The task is to find, among 8 crystals of space group P1 that contain antimony, a crystal whose formation energy is -0.12 eV/atom within 0.01 eV/atom. Each candidate is computed in turn with PBE in CP2K.

For every candidate, the mean atomic mass is known in advance:

| candidate | mean atomic mass (u) |
|---|---|
| GeSnSb4Se8 | 93.6 |
| Al12BiSb2As3P6 | 49.5 |
| AlGa2In3Sb6 | 103.5 |
| In12BiSb2As3P6 | 93.4 |
| AlGa5Sb2As4 | 76.6 |
| GeSnSb4S8 | 66.8 |
| GeSnSb4Te8 | 121.4 |
| AlGaIn3Sb5 | 105.0 |

Among crystals of space group P1 that contain antimony, earlier results show that the formation energy is mostly higher where the mean atomic mass is higher. This rule guides the search.

Starting with Al12BiSb2As3P6, the calculation gives a formation energy of -0.43 eV/atom. Too low, then. Next is AlGaIn3Sb5, whose mean atomic mass of 105.0 u is higher, and it yields -0.12 eV/atom. That result matches the target of -0.12 eV/atom, and the search stops after two runs.